# Adjusting the pressure to reach a required volume per atom of AgIrW2 (Pmm2)

The aim is to find the pressure that brings the volume per atom of AgIrW2 (Pmm2) to 15.20 Å³, with a tolerance of 0.06 Å³. Runs were done with PBE in SIESTA 5.4.2. Calculations can be carried out at 0, 3, 6 and 12 GPa only.

The first run, at 0 GPa, gives 15.70 Å³.

The value so far is too high. Since pressure lowers the volume per atom, the next run uses 6 GPa, which gives 15.36 Å³.

Moving in the same direction, a run at 12 GPa was made, since the last step did not go far enough. It yields 15.07 Å³.

No available setting reaches the target of 15.20 Å³ within tolerance. It is bracketed by the neighbouring settings 6 GPa and 12 GPa, of which 12 GPa is closer, with 15.07 Å³. From a straight line between the two results, the target would be met at about 9.3 GPa.

The runs are summarized in the following table, in chronological order.

| pressure (GPa) | volume per atom (Å³) |
|---|---|
| 0 | 15.70 |
| 6 | 15.36 |
| 12 | 15.07 |